For ScAl2BiO6 (R3), I determine with PBE calculations in Quantum ESPRESSO the strain along [0001] under uniaxial stress at which the band gap comes to 2.97 eV within 0.01 eV. For this question I was limited to -1.6, -0.8, 0, +0.8 and +1.6 %.

A first calculation at -1.6 % results in 2.93 eV.

My first result, obtained at one limit of the settings, was below the target. With only one direction left to explore, I ran 0 % next and obtained 3.01 eV.

A linear estimate from the last two points gives about -0.80 %. I therefore run at -0.8 %, the nearest available setting, and get 2.97 eV.

This is close enough to 2.97 eV to meet the tolerance, and I stopped there.